For ScRu (CsCl type), we searched for the share of Sc replaced by Ti that brings the longitudinal speed of sound to 6.3 km/s, allowing a deviation of 0.1 km/s, using PBEsol as implemented in VASP. Runs are available at 0, 25, 50, 75 and 100 % and at no other settings.

A first run at 25 % returns 5.9 km/s.

This is too low, and a single run does not tell us which way to go, so we made a second run at 50 %. It gives 6.2 km/s. This meets the target of 6.3 km/s within the tolerance, which concludes the search.